For HgCdSe2 (P-4m2), the volume per atom depends on the biaxial strain in the (001) plane. The aim is a volume per atom of 30.388 Å³, within 0.020 Å³. We calculate it with PBE in Quantum ESPRESSO 7.5. Runs are possible at -1, -0.5, 0, +0.5 and +1 %, and at no other setting.

We begin at 0 %. The result is 30.307 Å³.

So far the result is too low. It is known that stretching a crystal usually gives it more volume. The search therefore moves to +0.5 %. The value there is 30.381 Å³. This is within the tolerance. No further run is needed.